The question addressed here is which of 13 crystals of two elements has a band gap of 1.40 eV, within 0.10 eV. The band gap is calculated with r2SCAN+D3(BJ) in GPAW, one candidate at a time. Prior to these calculations, all structures were relaxed with PBE.

The known mean atomic masses of the candidates are listed in the table below.

```
candidate    structure  mean atomic mass (u)
B6P               R-3m                  13.7
LaIn3       Cu3Au type                 120.8
Ga2O3             C2/m                  37.5
AlN        zinc blende                  20.5
AlSb         rock salt                  74.4
AlP        zinc blende                  29.0
ZnAg         CsCl type                  86.6
Si3P4            I-43d                  29.7
ZnO          rock salt                  40.7
Ga2Se3              Cc                  75.3
InHg              R-3m                 157.7
BaO          rock salt                  76.7
GaN        zinc blende                  41.9
```

Within crystals of two elements, earlier results show a smaller band gap mostly accompanying a higher mean atomic mass, which guides the selection.

The first crystal calculated is B6P, with the result 2.67 eV. As the value exceeds the target, the next candidate is chosen with a higher mean atomic mass. This is GaN (41.9 u), which yields 2.09 eV. A straight line through the last two results puts the target at a mean atomic mass of about 75.4 u. Of those left, Ga2Se3 comes nearest (75.3 u), and it gives 1.42 eV. This crystal is the one looked for, and no further candidates need to be examined.